Finding the pressure that gives Ni3Cu3Sn2 (R-3m) a chosen density

Using PBE in the unnamed plane-wave code, we look for the pressure that gives Ni3Cu3Sn2 (R-3m) a density of 9.94 g/cm³, within 0.04 g/cm³. Calculations are available only at the following settings: 0, 5, 10 and 15 GPa.

A first calculation at 0 GPa yields 9.08 g/cm³. The value so far is too low. Since pressure raises the density, the next setting lies on the side that corrects this, and it is 10 GPa. It gives 9.68 g/cm³. A straight line through the last two runs reaches the target at about 14.3 GPa. The nearest setting available is 15 GPa, which gives 9.93 g/cm³. The result meets the target of 9.94 g/cm³ within the tolerance, which ends the search after three runs.